The Fermi velocity of NiSi2 (fluorite) depends on the strain along [001] under uniaxial stress. We seek the setting that gives 6.739 ×10⁵ m/s, within 0.010 ×10⁵ m/s, using calculations with PBE in SIESTA. Runs may be carried out at -4.5, -3, -1.5 and 0 %, and at no other settings.

The calculation at 0 %, our starting point, gives 6.977 ×10⁵ m/s.

The first run was made at the extreme setting, and the value obtained is too high. Only settings on one side remain, so -3 % is taken next. It gives 6.802 ×10⁵ m/s.

A linear estimate from the last two results places the target near -4.1 %. We therefore run at -4.5 %, the nearest setting available, and obtain 6.744 ×10⁵ m/s.

This agrees with the target within the tolerance, and the search concludes.